**Finding the biaxial strain in the (0001) plane that gives YScB2O6 (R-3) a target band gap**

The aim is to find the biaxial strain in the (0001) plane that brings the band gap of YScB2O6 (R-3) to 6.051 eV, within 0.010 eV. Each run is an HSE03 calculation in VASP. Before these calculations, all structures were relaxed with PBE. For reference, the available settings are 0, +1, +2 and +3 %, and no others.

At 0 %, the first calculation yields 6.286 eV.

A value above the target at the outermost setting leaves settings on one side only. The next, +2 %, yields 6.138 eV.

A linear estimate from the last two runs puts the target near +3.2 %. The closest setting that can be used is +3 %, and it gives 6.048 eV.

With this, the target of 6.051 eV is reached within the tolerance, and no further runs are needed.

For reference, the runs above are collected below in the order they were made.

| strain (%) | band gap (eV) |
|---|---|
| 0 | 6.286 |
| 2 | 6.138 |
| 3 | 6.048 |